## Dependence of the density of Al6Cu3Pt (Pm) on strain along [001] under uniaxial stress

For Al6Cu3Pt (Pm), the strain along [001] under uniaxial stress is sought at which the density comes to 6.108 g/cm³, with a tolerance of 0.007 g/cm³. The runs are PET-MAD-S 1.6 calculations performed in UPET. The set of settings at which runs are possible is limited to -2, -1, 0, +1 and +2 %.

Starting at -2 %, the calculation returns 6.141 g/cm³. The current value is too high. It is known that stretching a crystal usually lowers its density. The search therefore moves to 0 %, which yields 6.075 g/cm³.

A straight line through the last two runs reaches the target at about -1.0 %. The nearest available setting, -1 %, gives 6.109 g/cm³. Since this is within the tolerance, the search terminates here, having required three runs.